## Dependence of the mean nearest-neighbour distance of Si (diamond) on biaxial strain in the (111) plane, with a search for a set value

For Si (diamond), the biaxial strain in the (111) plane is sought at which the mean nearest-neighbour distance comes to 2.3500 Å, with a tolerance of 0.0020 Å. Each run uses PBEsol as implemented in SIESTA. The available runs are restricted to the settings -2, -1, 0, +1 and +2 %.

The first run, at 0 %, gives 2.3645 Å. It is known that stretching a crystal usually moves its atoms apart. With the present value too high, the appropriate next setting is −1 %, and it gives 2.3492 Å. This meets the target: at −1 %, the result is 2.3492 Å.